**Setting the mean nearest-neighbour distance of ReO3 (ReO3 type) by means of the biaxial strain in the (110) plane**

The question here is at which biaxial strain in the (110) plane the mean nearest-neighbour distance of ReO3 (ReO3 type) reaches 1.8834 Å, within 0.0005 Å. I answered it with WC calculations in SIESTA. I could run the calculations only at the following settings: 0, +0.5, +1 and +1.5 %.

At +1 %, the first calculation yielded 1.8867 Å. It is known that stretching a crystal usually moves its atoms apart. Because the current value was too high, this pointed to +0.5 % as the next setting, and the run there gave 1.8836 Å. The result meets the target of 1.8834 Å within the tolerance, which ended the search after two runs.